Which of 10 crystals of four elements has a minimum direct gap of 2.0 eV within 0.1 eV is determined by PBE+D3(BJ) calculations in SIESTA 5.4.2, one candidate at a time. All structures had been relaxed with PBE before these calculations. Each candidate's mean atomic mass is already available, as listed below.

<table>
<tr><th>candidate</th><th>structure</th><th>mean atomic mass (u)</th></tr>
<tr><td>Ca4LiGaAs4</td><td>Cm</td><td>53.7</td></tr>
<tr><td>CaLiAlF6</td><td>P-31c</td><td>20.9</td></tr>
<tr><td>AlGa2Sb2As</td><td>Imm2</td><td>80.8</td></tr>
<tr><td>ZnCdSeS</td><td>P3m1</td><td>72.2</td></tr>
<tr><td>MgH2SeO5</td><td>C2/c</td><td>20.6</td></tr>
<tr><td>Al4SbAsP2</td><td>Cm</td><td>45.8</td></tr>
<tr><td>Mg4CdTeS4</td><td>R3m</td><td>46.5</td></tr>
<tr><td>AlIn4As3P2</td><td>R3m</td><td>77.3</td></tr>
<tr><td>Cs2Au2Br5Cl</td><td>Fmm2</td><td>109.5</td></tr>
<tr><td>BeCdTeSe</td><td>P3m1</td><td>82.0</td></tr>
</table>

In crystals of four elements, earlier results link a higher mean atomic mass mostly to a smaller minimum direct gap. This trend guides which candidate comes next.

First, AlGa2Sb2As is calculated: 0.1 eV. Too low, so we move to a lower mean atomic mass: Ca4LiGaAs4, with 53.7 u, gives 0.3 eV. Since the value falls short of the target, CaLiAlF6 follows, with a lower mean atomic mass (20.9 u) and a result of 7.6 eV. A linear estimate from the last two results gives a mean atomic mass of about 46.1 u. The closest remaining candidate, Al4SbAsP2 at 45.8 u, yields 0.9 eV. Of the values computed in four runs, the one for Al4SbAsP2 (0.9 eV) came closest. By those results and the search rule, the wanted crystal should have a mean atomic mass between 20.9 u and 45.8 u. No untried candidate falls there, so the search ends without a result.